Biaxial strain in the (001) plane as a means of setting the in-plane stress of Cu2O (Pn-3m)

The aim here is to find the biaxial strain in the (001) plane for which Cu2O (Pn-3m) has an in-plane stress of 0.33 GPa, within 0.07 GPa, using PBEsol calculations in SIESTA 5.4.2. Runs are limited to -1.5, -0.75, +0.75 and +1.5 %, and no intermediate settings are available.

The first run, at −0.75 %, gives −0.23 GPa. Physically, more stretching needs more tensile stress. As the value so far is too low, the next run was made with +0.75 %, which yields 0.31 GPa. This agrees with the target of 0.33 GPa within the tolerance, and the search ends after two runs.